**Screening crystals that contain gallium for a target estimated Vickers hardness**

Among 12 crystals that contain gallium, one with an estimated Vickers hardness of 3.6 GPa, within 0.2 GPa, is sought. The estimated Vickers hardness is obtained with PET-OMAD-S+D3(BJ) in UPET 0.3.1, one candidate per run.

The table lists the bulk modulus of each candidate, taken from earlier calculations.

```
candidate         structure  bulk modulus (GPa)
Al5GaSb2P4               Cm               72.92
GaAs            zinc blende               69.77
GaInSb2               F-43m               49.50
AlGa3In2Sb2As4           C2               59.60
Ga6SbAsP4                Cm               75.21
Al5GaAs2P4               Cm               82.00
Al2Ga4PN5                C2              164.95
Al2GaInSb4               P1               51.78
Ga6As5P                P3m1               72.03
AlGaPN                 P3m1              120.15
Al3GaAs2P2               Pm               78.65
AlGa2As3              I-4m2               70.11
```

In earlier results for crystals that contain gallium, the bulk modulus and the estimated Vickers hardness mostly rise together: a higher bulk modulus comes with a higher estimated Vickers hardness. This is used to select candidates.

The search starts with GaAs, which gives 5.7 GPa.

The result is too high, so the next candidate has a lower bulk modulus: GaInSb2, at 49.50 GPa. It gives 3.5 GPa.

This crystal is the one that was looked for, and the search ends here.